# Tuning the band gap of BaO2 (Pnma) by pressure

This search looks for the pressure at which BaO2 (Pnma) has a band gap of 4.24 eV, within 0.01 eV. Each run uses LAK in VASP. The input structures had been relaxed with r2SCAN. Runs are available only at 0, 1.5, 3 and 4.5 GPa.

At 0 GPa, the first run gives 4.10 eV. The starting setting was the most extreme one available. Its value fell short of the target. Settings on the far side do not exist, so the search moved the other way. With 3 GPa, the value is 4.22 eV. The last step went the right way but not far enough. The next run is at 4.5 GPa. It gives 4.28 eV. No available setting reaches 4.24 eV within the tolerance. The bracketing neighbours are 3 GPa and 4.5 GPa. The closest result is 4.22 eV, from 3 GPa. A straight line through both results crosses the target at roughly 3.5 GPa.